### Finding the biaxial strain in the (001) plane at which TeO2 (P4_12_12) reaches a target onset of strong absorption

The onset of strong absorption of TeO2 (P4_12_12) depends on the biaxial strain in the (001) plane. Runs with HSE06 in VASP 6.6.1 are used to find where it comes to 4.616 eV, within 0.004 eV. Runs can only be done at 0, +1, +2 and +3 %. Nothing in between is available.

The first run, at 0 %, gives 4.639 eV. With the first run at an extreme setting giving too high a value, there was only one way to go, and +2 % was run next, giving 4.590 eV.

From a linear estimate through the last two points, the target lies near +0.9 %. The closest available setting, +1 %, yields 4.616 eV. The target of 4.616 eV is met within the tolerance, and the search finishes after three runs.